Runs with PET-OMat-S in UPET are used to find the strain along [010] under uniaxial stress at which AlIn6Sb2As5 (Cm) reaches a transverse strain of -0.124 %. A deviation of up to 0.030 % is accepted. We can run at -1, -0.5, +0.5 and +1 %. No other settings are possible.

The first run, at +1 %, gives -0.278 %.

So far the result is too low. Since a crystal that is stretched in one direction usually shrinks across it, the next run uses +0.5 %. The result is -0.143 %. This result meets the target. The search stops after two runs.